The aim of this part of the work was to locate the biaxial strain in the (0001) plane for which the mean nearest-neighbour distance of In3SbAsN (P3m1) equals 2.4520 Å within a tolerance of 0.0008 Å. The calculations were carried out with PBEsol in the unnamed plane-wave code. Since runs are possible only at -0.8, 0, +0.8 and +1.6 %, the answer is restricted to these values.

The first calculation, at +0.8 %, gives 2.4502 Å. It is known that stretching a crystal usually moves its atoms apart. As the current result was too low, this pointed to +1.6 % as the next setting, and the run there gave 2.4540 Å. No available setting reached the target of 2.4520 Å within the tolerance. Although it lies between the results for the adjacent settings +0.8 % and +1.6 %, both miss it, with +0.8 % coming closest at 2.4502 Å. A straight line between the two results would reach the target at about +1.18 %.